We have 10 films with (110) faces. We look for one with an electron affinity of 4.3 eV, within 0.1 eV. Each candidate is calculated separately with rSCAN, using VASP. The structures used here come from an earlier relaxation with PBE. Start with what is known. Earlier calculations give the following band gaps for the candidates.

```
candidate    crystal structure    film  band gap (eV)
PbSe(110)            rock salt   8.8 Å          1.396
AgGaS2(110)              I-42d   8.2 Å          1.912
Ba2Te3(110)             I4_1md   9.4 Å          1.145
PbS(110)             rock salt   8.5 Å          1.656
Na2BrF(110)             P4/mmm   8.4 Å          5.163
Al3PN2(110)             Cmc2_1  15.1 Å          2.820
CdS(110)           zinc blende   4.2 Å          2.428
AlSb(110)          zinc blende  11.0 Å          0.788
BeSiN2(110)              I-42d   7.2 Å          2.787
LiBO2(110)               I-42d   6.0 Å          6.103
```

What do earlier results tell us? For films with (110) faces, the electron affinity is mostly smaller when the band gap is larger. We pick candidates with this in mind.

We start with CdS(110). The result is 3.9 eV.

This is too low. So we pick a crystal with a smaller band gap: PbS(110), with 1.656 eV. It gives 3.3 eV.

The value for PbS(110) went away from the target. The band gap is clearly not the only factor. The search continues. We are too low. A crystal with a smaller band gap should help. AlSb(110) has 0.788 eV and gives 4.3 eV.

This matches the target of 4.3 eV, so this crystal is the answer.